## A screen of point defects in crystals that contain nitrogen by maximum gap near the Fermi level

Which of 8 point defects in crystals that contain nitrogen has a maximum gap near the Fermi level of 2.4 eV, within 0.1 eV? This is answered by calculating the maximum gap near the Fermi level of one candidate at a time, with PBE in ABINIT 10.8.3. The table below lists the distance to the site's neighbours of each candidate, taken from earlier calculations.

```
candidate	crystal structure	defect	mean distance to neighbours (Å)
Al5GaN6	Cm	16.7% C	2.00
Sc2GaN3	C2/m	Hf-doped, cell of 24 atoms	2.21
InAlN2	P3m1	Hg-doped, cell of 36 atoms	2.35
Si3N4	I-43d	12.5% O	1.82
ScAlGaN3	P3m1	16.7% S	2.38
Al2GaInN4	R3m	Sn-doped, cell of 32 atoms	2.11
Ga3AlN4	Pmc2_1	Sn-doped, cell of 32 atoms	2.11
GaAlN2	P3m1	12.5% C	2.03
```

Among point defects in crystals that contain nitrogen, earlier results suggest that the maximum gap near the Fermi level mostly falls as the distance to the site's neighbours rises. The search uses this to choose the next candidate.

The search begins with Sn-doped Ga3AlN4, which gives 1.6 eV. Too low, so the next choice is Al5GaN6 with 16.7% C, whose distance to the site's neighbours is smaller (2.00 Å). The result is 2.4 eV. The search stops here, since this crystal is the one that was looked for.